For Ti3C2 (P6_3/mmc), the pressure is sought at which the lattice parameter c equals 14.76 Å within 0.01 Å. All runs use PBEsol in Quantum ESPRESSO 7.5. Calculations are available only at the following settings: 0, 2, 4, 6 and 8 GPa.

The first run, at 2 GPa, gives 14.90 Å. The value so far is too high. Since pressure usually shortens the lattice parameters, the next setting is 4 GPa, on the side this points to. It gives 14.82 Å.

The last two runs, joined by a straight line, point to roughly 5.5 GPa. 6 GPa is the closest setting available and yields 14.75 Å. The search is complete after three runs, since the result lies within the tolerance.

For reference, the runs appear here in the order in which they were made.

\begin{tabular}{lr}
\hline
pressure (GPa) & c (Å) \\
\hline
2 & 14.90 \\
4 & 14.82 \\
6 & 14.75 \\
\hline
\end{tabular}